**Setting the density of AlAs (zinc blende) by varying the pressure**

Our question concerns AlAs (zinc blende): which pressure yields a density of 3.84 g/cm³ within 0.01 g/cm³? We proceed by running PET-MAD-S 1.6+D3(BJ) calculations in UPET. Since calculations could be done at 0, 2, 4 and 6 GPa only, the question must be answered among these values.

The first run, at 0 GPa, gives 3.75 g/cm³.

2 GPa is the next choice: the value is too low, and pressure raises the density. It yields 3.85 g/cm³.

This lies within the tolerance, so 3.84 g/cm³ counts as reached after two runs in total.

Interpolation between the calculated points puts the setting for exactly 3.84 g/cm³ at about 1.80 GPa.